The question here is which biaxial strain in the (110) plane gives Ba2CaWO6 (I4/m) a minimum direct gap of 2.936 eV, within 0.004 eV. It is answered by a series of PBEsol calculations in GPAW. Calculations are available only at the settings -4.5, -3, -1.5 and 0 %.

The search begins at 0 %, where the result is 2.928 eV. The result of the first run, made at an end of the range, is too low. Only settings on one side are left, and -1.5 % comes next, giving 2.950 eV. Between the neighbouring settings -1.5 % and 0 %, the result passes the target of 2.936 eV, but neither setting gives a value within the tolerance. The closest result, 2.928 eV, belongs to 0 %. A linear estimate between the two puts the target at about -0.5 %.